How I picked one of the crystals of three elements for its Debye temperature

The question is which of 10 crystals of three elements has a Debye temperature of 433.59 K, within 10.00 K. I calculated the Debye temperature one candidate at a time with PET-OMAD-S in UPET.

The mean atomic mass is already known for every candidate, as listed below.

| candidate | structure | mean atomic mass (u) |
|---|---|---|
| CsK3H4 | Pm-3m | 31.78 |
| Zn2CdSe3 | P3m1 | 80.01 |
| Sc2GaC2 | I4/mmm | 36.73 |
| SrZn2Cu3 | P6/mmm | 68.17 |
| Mg3CdTe4 | Pm | 86.97 |
| Ti3Nb3Si4 | Amm2 | 53.47 |
| Ga2SbAs | P3m1 | 84.03 |
| Sr3PbS4 | Pm-3m | 74.79 |
| Sc6As2S | C2/m | 50.18 |
| HfWO5 | Pmc2_1 | 63.19 |

Earlier results for crystals of three elements suggest that the Debye temperature is mostly lower when the mean atomic mass is higher. That guided my choice.

1. For Sc2GaC2, my first candidate, the Debye temperature is 637.96 K.
2. With the value too high, the next candidate is HfWO5, with a higher mean atomic mass (63.19 u). It yields 306.49 K.
3. A linear estimate from the last two results gives a mean atomic mass of roughly 53.04 u, so I went with Ti3Nb3Si4 (53.47 u), the closest left, and got 556.71 K.

So the search ends without a result this time. Given what I've computed and the rule I followed, a mean atomic mass between 53.47 u and 63.19 u is what I'd need, but there's no untried candidate left in that range. The value that came closest was that of Ti3Nb3Si4, 556.71 K, and that was after three runs.